## Finding the strain along [1-100] under uniaxial stress that gives Sr2InCdHg4 (R-3m) a target volume per atom

We look for the strain along [1-100] under uniaxial stress at which Sr2InCdHg4 (R-3m) has a volume per atom of 26.45 Å³, within 0.01 Å³, and run PET-MAD-S 1.6 calculations in UPET 0.3.1 to find it. Runs exist only at the following settings: -0.8, 0, +0.8 and +1.6 %.

The first run, at 0 %, gives 26.40 Å³. The current value is too low, and stretching a crystal usually gives it more volume. The search therefore continues with +1.6 %, where it finds 26.49 Å³. A linear estimate from the last two runs puts the target near +0.89 %. We run at +0.8 %, the closest setting available, and obtain 26.45 Å³. This value falls within the tolerance of the target, so the search ends here after three runs.